Finding the share of Hf replaced by Ti that gives HfO2 (P4_2/nmc) a target band gap

Target: a band gap of 3.0 eV for HfO2 (P4_2/nmc), within 0.1 eV. The share of Hf replaced by Ti is varied in PBEsol runs with VASP 6.6.1. Settings are limited to 0, 25, 50, 75 and 100 %.

At 25 %, the first run gives 3.4 eV.

The result is too high. To find the direction, a second run is made at 75 %, which gives 2.5 eV.

From the last two runs, a straight line points to about 47 %. Running at the nearest setting, 50 %, gives 3.2 eV.

The results for 50 % and 75 % lie on either side of the target 3.0 eV, but neither is within tolerance. The closest is 50 % at 3.2 eV. A straight line between the two results reaches the target at about 57 %.